# The density of Ta3VC4 (Pm-3m) as a function of strain along [001] under uniaxial stress, and where it meets the target

At what strain along [001] under uniaxial stress does the density of Ta3VC4 (Pm-3m) come to 12.31 g/cm³, within 0.01 g/cm³? Calculations with r2SCAN in VASP will settle this. It is worth stating the constraint explicitly: the only settings available for runs are -0.8, 0, +0.8 and +1.6 %.

We begin at 0 % and obtain 12.43 g/cm³.
The value so far is too high. Since stretching a crystal usually lowers its density, the next setting should lie on the side this indicates, and so we take +0.8 %, which gives 12.37 g/cm³.
From a linear estimate based on the last two runs, the target should lie near +1.60 %. The run at +1.6 %, as close as the settings allow, gives 12.31 g/cm³.
This is within the tolerance, and the search is complete after three runs.